### Tuning the band gap of ZrTiI2N2 (Pmm2) by strain along [100] under uniaxial stress

Objective: find the strain along [100] under uniaxial stress at which the band gap of ZrTiI2N2 (Pmm2) reaches 0.35 eV within 0.01 eV. Each run is a PBE+D3(BJ) calculation in VASP 6.6.1. Runs are available only at the following settings: -2.4, -1.6, -0.8 and 0 %.

The initial calculation at 0 % yields 0.43 eV. Run 1 was made at an extreme setting, and its result was too high. The search therefore continues on one side only, with −1.6 %. Result: 0.34 eV. The search is terminated: the tolerance is satisfied after two runs.